At which pressure does the density of Co7Cu2Ag3 (P3m1) come to 9.41 g/cm³, within 0.03 g/cm³? Calculations with SevenNet-0, performed in SevenNet, are used to answer this. Calculations are available only at the following settings: 0, 2.5, 5 and 10 GPa.

The first run, at 0 GPa, gives 9.23 g/cm³. At this stage the result is too low. It is known that pressure raises the density. The search therefore moves to 2.5 GPa, where the value is 9.40 g/cm³. The result is close enough to the target, and the search stops after two runs.